We are given 8 crystals with the bcc structure. We look for one whose Debye temperature equals 510.7 K to within 10.0 K. Each candidate is calculated separately with PET-OMAD-S in UPET 0.3.1.

Earlier calculations provide one number per candidate, the mean nearest-neighbour distance. The table shows them.

| candidate | mean nearest-neighbour distance (Å) |
|---|---|
| Mo | 2.7107 |
| Ta | 2.8417 |
| Sb | 3.2299 |
| Tl | 3.3324 |
| Nb | 2.8350 |
| W | 2.7325 |
| Ba | 4.2271 |
| Cr | 2.4341 |

We can use a trend found in earlier results for crystals with the bcc structure. In these crystals, the Debye temperature is mostly lower where the mean nearest-neighbour distance is larger. That guides our choice.

The search begins with Tl, which gives 76.3 K. The result falls short of the target. The next candidate should have a smaller mean nearest-neighbour distance. We take Cr, whose mean nearest-neighbour distance is 2.4341 Å, and obtain 517.4 K. This is within the tolerance. So this crystal is the one we were looking for.